We seek the pressure at which Au4SnSb (R3) has a change in volume per atom of -3.04 %, to within 0.40 %, and determine it with PBE calculations in VASP. For this question the available settings are 2, 4, 6 and 8 GPa, and the answer must be drawn from among them.

A first calculation at 2 GPa yields -2.08 %. The first run used a setting at one end of the available range, and its value came out too high. Only the settings on one side of it therefore remain, and the next is 6 GPa, which gives -5.53 %. Drawing a straight line through the last two results, we expect the target at about 3.1 GPa. The closest setting we can use is 4 GPa. It gives -3.90 %. The available settings do not allow the target of -3.04 % to be met within the tolerance. The two neighbouring settings 2 GPa and 4 GPa bracket it, and 4 GPa comes nearer, with -3.90 %. A straight line between their results meets the target at about 3.1 GPa.